Crystals of four elements: a search by entropy at 298 K

I look among 11 crystals of four elements for one with an entropy at 298 K of 26.54 J/(K·mol of atoms), within 0.80 J/(K·mol of atoms). Each candidate is calculated separately with PBEsol in VASP 6.6.1.

Earlier calculations give the volume per atom for each candidate, as listed here.

| candidate | structure | volume per atom (Å³) |
|---|---|---|
| AlGa2InP4 | I-42m | 21.396 |
| Y2AsPO8 | I-4m2 | 12.501 |
| K4Li4TeS3 | I4mm | 23.180 |
| Ba2ZrTiO6 | Fm-3m | 13.514 |
| BaScGeH | P-6m2 | 21.855 |
| MgZnBeTe3 | P3m1 | 27.648 |
| BaMg2BiAs | C2/m | 29.689 |
| CsK2La3S6 | C2/m | 29.570 |
| ZnCd2Te2S | I-4m2 | 28.811 |
| Ca6As2PI3 | C2/m | 29.475 |
| AlB2SbP2 | P3m1 | 16.640 |

Earlier results for crystals of four elements show that those with a larger volume per atom mostly have a higher entropy at 298 K. I use this to choose the next candidate.

The first candidate is ZnCd2Te2S, and its entropy at 298 K comes out as 41.77 J/(K·mol of atoms). This is too high, so I take a crystal with a smaller volume per atom next: Ba2ZrTiO6, whose volume per atom is 13.514 Å³. It gives 23.47 J/(K·mol of atoms). From a linear estimate through the last two results, I expect the target near a volume per atom of 16.080 Å³. The closest remaining candidate is AlB2SbP2, at 16.640 Å³. It yields 18.39 J/(K·mol of atoms). The result for AlB2SbP2 moved away from the target, against the rule of thumb, so volume per atom is not all that counts. I continue the search. I need a higher value, so I go to a crystal with a larger volume per atom. For K4Li4TeS3, with 23.180 Å³, I get 32.03 J/(K·mol of atoms). By a straight line through the two latest results, the target should lie at a volume per atom near 20.548 Å³. The remaining crystal closest to this is AlGa2InP4 (21.396 Å³). Its result is 26.75 J/(K·mol of atoms). With this result I have found the crystal I was looking for.